For SrO2 (I4/mmm), the strain along [100] under uniaxial stress is varied until the calculated volume per atom equals 13.14 Å³ within 0.01 Å³. All runs use LDA in SIESTA 5.4.2. Calculations are available only at the settings -2, -1, 0, +1 and +2 %.

Starting at +2 %, the calculation produces 13.32 Å³.

The value so far is too high. Since stretching a crystal usually gives it more volume, the next run used 0 %, which gave 13.20 Å³.

A linear estimate from the last two results places the target near -1.0 %. The closest setting that can be used is -1 %, and it yields 13.14 Å³.

Since this value is within the tolerance of the target value, no further runs are needed.